The in-plane stress of ZrAlCN (P4/mmm) as the biaxial strain in the (001) plane is varied

In this exercise we ask at which biaxial strain in the (001) plane the in-plane stress of ZrAlCN (P4/mmm) reaches 6.9 GPa, within 0.7 GPa. We answer the question with PBE calculations in the unnamed code. The set of possible settings is fixed: runs can be made at -1.5, -0.75, +0.75 and +1.5 %, but not at any other value.

A first run at -1.5 % gives a value of -8.0 GPa. Our current result is too low, and we know that more stretching needs more tensile stress. This tells us which side of the range to search, and the next run, with -0.75 %, gives -3.8 GPa. Fitting a straight line through the last two runs, we expect the target at about +1.16 %, so the next run is at +1.5 %, the nearest possible setting. It gives 6.7 GPa. This result is within the tolerance, which completes the search.